For Ta5Si3 (P6_3/mcm), we look for the biaxial strain in the (0001) plane at which the mean nearest-neighbour distance equals 2.55 Å within 0.01 Å. Each run uses PET-OMAD-S in UPET. Our calculations admit no settings other than -2, -1, 0, +1 and +2 %.

A first calculation at 0 % returns 2.59 Å.

So far the value is too high. Given that stretching a crystal usually moves its atoms apart, the search turns to −2 %, where the calculation yields 2.55 Å. With this value inside the tolerance, the search stops. It takes two runs in all.